Target: shear modulus equal to 24.9 GPa within 1.0 GPa, among 12 crystals that contain platinum. Method SevenNet-l3i5+D3(BJ), code SevenNet 0.13.0, one candidate per run.

The volume per atom of each candidate is known from earlier calculations:

```
candidate	volume per atom (Å³)
PtSnS4 (P2/m)	20.0
Pt2SnS6 (P-31m)	19.7
PtSn2Se2S4 (C2/m)	21.6
YPtSb (half-Heusler)	23.4
Hf2NiPtGe2 (P-4m2)	17.8
PtSnSe2S2 (Pm)	21.2
Hf3PtS8 (P2/m)	20.7
Zr2NiPtGe2 (P-4m2)	18.1
HfPtS4 (P2/m)	19.4
TiPtSe2S2 (Pm)	19.3
TiPtS4 (P2/m)	18.2
Ti2NiPtGe2 (P-4m2)	15.9
```

Among crystals that contain platinum, a larger volume per atom has mostly gone with a lower shear modulus in earlier results, so the search uses that. I started with Hf3PtS8. Result: 23.7 GPa. Too low, so next a crystal with a smaller volume per atom: PtSnS4 (20.0 Å³), which gives 24.4 GPa. The answer is PtSnS4, with 24.4 GPa against a target of 24.9 GPa, after two runs.